For Si3N4 (P6_3/m), we look for the strain along [0001] under uniaxial stress at which the minimum direct gap comes to 4.149 eV within 0.030 eV. All runs use PBE and are done in VASP. Runs can be done at 0, +0.75, +1.5 and +2.25 %, but not at any setting in between or beyond.

We start at 0 % and get 4.446 eV.

The value from the first run, taken at one end of the settings, is too high. Settings on one side are all that is left to try. Next comes +0.75 %, giving 4.338 eV.

Drawing a straight line through the last two points puts the target near +2.06 %, so we run at +2.25 %, the closest setting available, and get 4.096 eV.

The runs at +0.75 % and +2.25 % fall on either side of the target. A run at +1.5 %, in between, gives 4.231 eV.

None of the available settings works. The target of 4.149 eV falls between the results for the neighbours +1.5 % and +2.25 %, and both miss by more than the tolerance. Of the two, +2.25 % comes closest with 4.096 eV. A straight line between the results suggests about +1.96 %.